**Crystals that contain iridium: locating a target elastic constant C44**

Problem: find one of 8 crystals that contain iridium with an elastic constant C44 of 13 GPa, allowing 2 GPa. Calculations use PET-OMat-S in UPET, one candidate at a time.

From earlier calculations, the candidates have the following volume per atom:

| candidate | volume per atom (Å³) |
|---|---|
| TaVIr2 (P4/mmm) | 15.0 |
| Ni2CuIr3 (P3m1) | 13.2 |
| Mn3Ir3Sn2 (P4mm) | 15.5 |
| Sc3Al3Ga2Ir (P-62m) | 17.8 |
| ZnIr (CsCl type) | 14.0 |
| Ni2Cu2Ir (I4/mmm) | 12.1 |
| Ta2Ir (I4/mcm) | 17.7 |
| KGdIr2Se6 (P4/mmm) | 23.8 |

In earlier results for crystals that contain iridium, crystals with a larger volume per atom mostly have a lower elastic constant C44. This rule, which applies to crystals that contain iridium, directs the search.

1. We begin with Ni2CuIr3 and obtain 74 GPa.
2. The result exceeds the target. We therefore choose Sc3Al3Ga2Ir, whose volume per atom is larger (17.8 Å³), and obtain 88 GPa.
3. This departs from the rule of thumb, since the result for Sc3Al3Ga2Ir moved away from the target. The volume per atom is not all that counts. The search continues. To bring the value down, the next crystal needed a larger volume per atom. I took KGdIr2Se6, with 23.8 Å³, and the result was 12 GPa.

This crystal is the one sought, and the search ends.